## Choosing the biaxial strain in the (0001) plane that gives Se (P3_121) a wanted strain normal to the plane

Using PET-OMat-S+D3(BJ) in UPET, we look for the biaxial strain in the (0001) plane that brings the strain normal to the plane of Se (P3_121) to 2.056 %, within 0.200 %. Now, runs can be done at -3, -1.5, +1.5 and +3 %, but not at any other setting.

Our opening run at +3 % yields -1.579 %.

What we have so far is too low. Physics helps here: a crystal that is stretched in a plane usually gets thinner across it. Following that, the next setting is +1.5 %, and it gives -0.844 %.

Following a straight line through the last two results lands us near -4.4 %. Running at the closest setting, -3 %, we get 2.141 %.

That is within the tolerance of the target, so the search stops here.